Finding the biaxial strain in the (001) plane that gives SiGe2SnO8 (Pm) a target band gap

Task: find the biaxial strain in the (001) plane at which the band gap of SiGe2SnO8 (Pm) reaches 1.65 eV, within 0.01 eV. Each run calculates the band gap with PBEsol in VASP 6.6.1. Only the settings -1, -0.5, 0, +0.5 and +1 % are available for runs.

Starting at 0 %, the result is 1.71 eV. The result lies above the target, and a single run gives no direction. The run at +1 % gives 1.59 eV. The last two runs give a linear estimate of about +0.50 %, so the next run is at +0.5 %, the nearest available setting. It gives 1.65 eV. With this result inside the tolerance, the search for 1.65 eV is complete.

The complete list of runs, in chronological order, is as follows.

| strain (%) | band gap (eV) |
|---|---|
| 0 | 1.71 |
| 1 | 1.59 |
| 0.5 | 1.65 |